**Searching among crystals that contain magnesium for a target bulk modulus**

Task: among 15 crystals that contain magnesium, find one with a bulk modulus of 53.41 GPa to within 6.00 GPa. Candidates are calculated one after another with SevenNet-l3i5 in SevenNet. For a start, here is the formation energy of each candidate from earlier calculations.

| candidate | structure | formation energy (eV/atom) |
|---|---|---|
| Mg3CdCo2Te6 | Pm | -0.3650 |
| Ba2MgTeO6 | Fm-3m | -2.2716 |
| MgAl4CuO8 | F-43m | -2.6246 |
| MgAl2O4 | spinel | -2.9832 |
| Mg3ScGaO6 | R3m | -2.6695 |
| MgSc6CdC2 | Fm-3m | -0.5266 |
| Mg2Cu2SeS3 | P3m1 | -0.7327 |
| Mg7Te2Se2S3 | Imm2 | -1.1901 |
| Mg2Al5 | I4/mmm | 0.0066 |
| Mg4NbInO8 | I-4 | -2.3489 |
| Sr2CaMgC4O12 | Pm | -2.2013 |
| MgCo4Ge | P-6m2 | 0.0177 |
| MgZn3Se4 | Pm-3m | -0.6090 |
| MgHgS2 | R3m | -0.7535 |
| MgZn2CdO4 | P3m1 | -1.5937 |

Earlier work on crystals that contain magnesium suggests a rule of thumb: where the formation energy is higher, the bulk modulus is mostly lower. We follow it here.

Run 1 is Mg3ScGaO6, and the bulk modulus comes out as 136.25 GPa. Since the value exceeds the target, the next candidate is MgHgS2, whose formation energy is higher at -0.7535 eV/atom. Its result is 47.54 GPa. So this crystal is the one the search was after. Done after two runs.